# A search for minimum direct gap among crystals of three elements

This search uses DD-RSH-CAM in VASP to calculate the minimum direct gap of 9 crystals of three elements, one at a time, until one comes to 2.15 eV within 0.20 eV. The geometries come from an earlier relaxation with r2SCAN.

Already known for all candidates is the mean atomic mass, listed below.

| candidate | mean atomic mass (u) |
|---|---|
| Ga3AlAs4 (Amm2) | 67.0 |
| Ga4AsP3 (R3m) | 55.8 |
| BaMg2As2 (P-3m1) | 67.2 |
| Ba2SiO4 (I4/mmm) | 52.4 |
| TiGe3O8 (Pmmm) | 32.8 |
| HfSnO4 (Cmmm) | 60.2 |
| ZnBeS2 (R3m) | 34.6 |
| Ba3P2O8 (R-3m) | 46.3 |
| CaMoO4 (I4_1/a) | 33.3 |

In earlier results for crystals of three elements, a smaller minimum direct gap mostly came with a higher mean atomic mass, so the mean atomic mass serves as a guide.

For the first candidate, HfSnO4, the calculated minimum direct gap is 5.33 eV.

The result is above the target. Moving to a higher mean atomic mass, we try BaMg2As2 (67.2 u), which gives 2.14 eV.

This is the crystal we were looking for, found after two runs.